# Choice of biaxial strain in the (010) plane for a required density in WMoN2 (Pmc2_1)

For WMoN2 (Pmc2_1), which biaxial strain in the (010) plane gives a density of 13.11 g/cm³ within 0.02 g/cm³? Calculations with PBEsol in VASP answer this. Runs are possible at -2.4, -1.6, -0.8 and 0 % only.

At 0 %, the first calculation gives 12.88 g/cm³. The value so far is too low. Since stretching a crystal usually lowers its density, the next setting is -0.8 %. It gives 12.99 g/cm³. By a straight line through the last two results, the target lies at about -1.67 %. Closest setting: -1.6 %. It gives 13.10 g/cm³. This falls within the tolerance, and the search is done.